The task: find, among 10 crystals that contain aluminium, a crystal whose density comes within 0.100 g/cm³ of 3.592 g/cm³. MACE computes one candidate after the other with MACE-MPA-0. Below, each candidate appears with its known mean atomic mass.

| candidate | structure | mean atomic mass (u) |
|---|---|---|
| Al3CoAg | P3m1 | 50 |
| ScZrAl6 | Fm-3m | 37 |
| AlGaTlP3 | P3m1 | 66 |
| Al2GaB3N6 | P3m1 | 20 |
| AlHO2 | Pa-3 | 15 |
| YAl2N3 | Cmcm | 31 |
| TiAlRh | P3m1 | 59 |
| Ti2AlRu | P4/mmm | 56 |
| Al4Ga2Sb3As3 | Cm | 70 |
| Y2Sc4AlInN8 | Fmmm | 38 |

In earlier results for crystals that contain aluminium, candidates whose mean atomic mass is higher mostly have a density that is higher. This guides which one the search tries.

For YAl2N3, the first candidate, the calculation returns 4.627 g/cm³. That is too high, so we pick a crystal with a lower mean atomic mass: AlHO2, with 15 u. It gives 3.586 g/cm³. That matches the target of 3.592 g/cm³, and the search ends after two runs.